A screen of crystals that contain aluminium by mean nearest-neighbour distance

We looked for a crystal among 12 crystals that contain aluminium whose mean nearest-neighbour distance is 1.8770 Å, with a tolerance of 0.0300 Å. Each candidate was calculated in turn with PET-OMat-S in UPET 0.3.1. The known mean atomic mass values of the candidates are these:

| candidate | structure | mean atomic mass (u) |
|---|---|---|
| AlIn2PN2 | Pm | 53 |
| MnAl2Pt4Ru | R-3m | 124 |
| AlCoNi | half-Heusler | 48 |
| AlGa2In3As3P3 | P31m | 69 |
| Al2Ga6In4Sb9As3 | Cm | 94 |
| AlFe2Co | P4/mmm | 49 |
| AlSe | Pnnm | 53 |
| AlBN2 | P-4m2 | 16 |
| Al3As2P | C222_1 | 44 |
| YAl4GaN6 | Cm | 29 |
| Al4AsP3 | Cm | 34 |
| VAlO4 | I-4m2 | 24 |

Our choice was guided by earlier results for crystals that contain aluminium, where those with a higher mean atomic mass mostly also have a larger mean nearest-neighbour distance.

First we calculated AlFe2Co: 2.5133 Å. The value is above the target, so we picked AlBN2, which has a lower mean atomic mass (16 u). Its result is 1.7034 Å. The linear estimate from the last two results is a mean atomic mass of about 23 u. We chose VAlO4, the nearest of those left at 24 u, and got 1.8925 Å. This matches 1.8770 Å within the tolerance, so the search is over.